The question is at which biaxial strain in the (001) plane the mean nearest-neighbour distance of Al4CuRu (P4/mmm) comes to 2.5376 Å, within 0.0007 Å. It is settled by MACE-MPA-0 calculations run in MACE. The settings open to us are limited to 0, +0.75, +1.5 and +2.25 %.

At 0 % the result is 2.5229 Å.

Next run: +1.5 %, chosen because the value is too low and stretching a crystal usually moves its atoms apart. It gives 2.5316 Å.

Drawing a straight line through the last two results puts the target near +2.53 %. Next run at +2.25 %, the nearest available, gives 2.5372 Å.

Close enough to 2.5376 Å, and the search stops here.